The aim is to find, among 10 crystals of space group Cm, one with a maximum zone-centre phonon frequency without LO shift of 346.86 cm⁻¹, give or take 20.00 cm⁻¹. Candidates are calculated one by one with MACE-MPA-0 in MACE. The table below shows each candidate's volume per atom, as found in earlier calculations.

| candidate | volume per atom (Å³) |
|---|---|
| Zn2CuO3 | 12.2 |
| ScGaBN3 | 10.3 |
| ScBAs2 | 17.5 |
| Ti8Si5Ge3 | 15.3 |
| Al5SbAs5P | 23.7 |
| In2SiGeO7 | 12.9 |
| GeSn7 | 33.9 |
| GaIn5As6 | 28.7 |
| MnFe4Ni11 | 11.3 |
| In2Ni3Au2 | 17.1 |

In earlier results for crystals of space group Cm, a lower maximum zone-centre phonon frequency without LO shift mostly came with a larger volume per atom, so the volume per atom serves as a guide.

1. We start with ScGaBN3. Its maximum zone-centre phonon frequency without LO shift comes out at 797.48 cm⁻¹.
2. Above target. Next is Al5SbAs5P, chosen for its larger volume per atom (23.7 Å³), and it gives 412.81 cm⁻¹.
3. The last two results, taken on a straight line, suggest a volume per atom of roughly 26.0 Å³. Nearest to that among the rest is GaIn5As6 (28.7 Å³), giving 223.50 cm⁻¹.

Result: no crystal found. The expected volume per atom is somewhere between 23.7 Å³ and 28.7 Å³, going by the data so far and the rule used to pick candidates. No untried candidate lies in that interval. For reference, the closest value came from Al5SbAs5P: 412.81 cm⁻¹.